We have been working through 13 crystals that contain aluminium to find one with a formation energy of -0.37 eV/atom, within 0.03 eV/atom, by calculating the formation energy of each candidate in turn with PET-OMat-S in UPET. As a starting point, the mean nearest-neighbour distance of each candidate, obtained in earlier calculations, is given in the table below.

```
candidate   structure  mean nearest-neighbour distance (Å)
Al2B2AsN3        P3m1                                 1.73
AlBSbAs          Pmm2                                 2.31
Al2Ga3Sb4P         Cm                                 2.57
BaAl9Ni2       P6/mmm                                 2.54
ZrHfAlCu        F-43m                                 2.88
AlGa2In3N6       C2/m                                 2.17
Al6CoNiRu       P-3m1                                 2.46
AlCuAg2            Cm                                 2.63
ThAl4C4          I4/m                                 2.07
AlGa2InP4          Pm                                 2.40
Sc2AlBP4           Cm                                 2.23
GaAlN2         Pmn2_1                                 1.91
AlSnAsSe       P4/mmm                                 2.80
```

The selection was guided by the trend seen earlier for crystals that contain aluminium, in which a larger mean nearest-neighbour distance mostly comes with a higher formation energy.

The first candidate was Sc2AlBP4, whose formation energy came out as -0.51 eV/atom. That was lower than wanted, so the search continued with AlGa2InP4, which has a larger mean nearest-neighbour distance at 2.40 Å. Its result was -0.41 eV/atom. The last two results, joined by a straight line, suggest a mean nearest-neighbour distance of about 2.47 Å. The nearest remaining candidate is Al6CoNiRu (2.46 Å), for which we found -0.35 eV/atom. That matches the target of -0.37 eV/atom, and the search was complete.